# Determination of the share of Sc replaced by Y at which ScInO3 (R3c) attains a target band gap

It was to be determined at which share of Sc replaced by Y the band gap of ScInO3 (R3c) comes to 2.705 eV within 0.010 eV. Calculations were performed with Quantum ESPRESSO at the PBE level. No runs can be carried out except at 0, 25, 50, 75 and 100 %.

A first calculation was made at 100 %, yielding 2.553 eV. A value below the target was obtained in the first run, which used a setting at one end of the range. The search is therefore continued on the one remaining side, with 75 %. The result is 2.578 eV.

Although the change was in the right direction, it was insufficient. A run at 50 %, further on, yielded 2.637 eV. Drawing a straight line through the last two points yields about 21 % for the target. The next run was therefore performed at 25 %, giving 2.703 eV. The target of 2.705 eV is thus met within the tolerance, and the search is ended after four runs.